## On the pressure required for a target mean nearest-neighbour distance in VMoN2 (P4/mmm)

For VMoN2 (P4/mmm), the pressure is sought at which the mean nearest-neighbour distance comes to 2.0627 Å, with a tolerance of 0.0008 Å. Each run uses LDA as implemented in VASP. The available runs are restricted to the settings 0, 3, 6 and 9 GPa.

At 3 GPa, the first run yields 2.0730 Å.

The last value was too high. Because pressure usually brings the atoms closer together, the search continued at 9 GPa, where the value is 2.0627 Å.

The value is within the tolerance of the target, so the search stops here, after two runs in total.